I looked for a crystal among 12 films with (11-20) faces that contain selenium with a band gap of 1.0 eV, within 0.1 eV, calculating the band gap for one candidate at a time with r2SCAN in VASP.

Each candidate's mean nearest-neighbour distance was already available from earlier calculations. I list them here.

\begin{tabular}{lrrr}
\hline
candidate & crystal structure & film & mean nearest-neighbour distance (Å) \\
\hline
MgBeSe2(11-20) & P3m1 & 11.6 Å & 2.29 \\
Ge2TeSe(11-20) & R3m & 8.2 Å & 2.63 \\
Sn3TeSe2(11-20) & P-3m1 & 6.5 Å & 2.89 \\
Mg3HgSe2S2(11-20) & P3m1 & 8.3 Å & 2.45 \\
Sn3TeSeS(11-20) & P3m1 & 8.5 Å & 2.73 \\
MgPbSe2(11-20) & R-3m & 6.1 Å & 2.72 \\
Zn2BeSeS2(11-20) & P3m1 & 7.5 Å & 2.20 \\
ZnHgTeSe(11-20) & R3m & 6.5 Å & 2.51 \\
MgSe(11-20) & wurtzite & 10.5 Å & 2.52 \\
Pb5Se2S3(11-20) & R-3m & 8.5 Å & 2.77 \\
HgSe(11-20) & wurtzite & 4.4 Å & 2.56 \\
Zn2TeSe(11-20) & P3m1 & 4.2 Å & 2.42 \\
\hline
\end{tabular}

Among films with (11-20) faces that contain selenium, a larger mean nearest-neighbour distance has mostly gone with a smaller band gap in earlier results, and I chose candidates accordingly. Starting with MgPbSe2(11-20), I obtain 0.5 eV. Since the result falls short of the target, the next candidate has a smaller mean nearest-neighbour distance. I took Ge2TeSe(11-20) (2.63 Å) and obtained 1.0 eV. Ge2TeSe(11-20) meets the target with 1.0 eV, after two runs.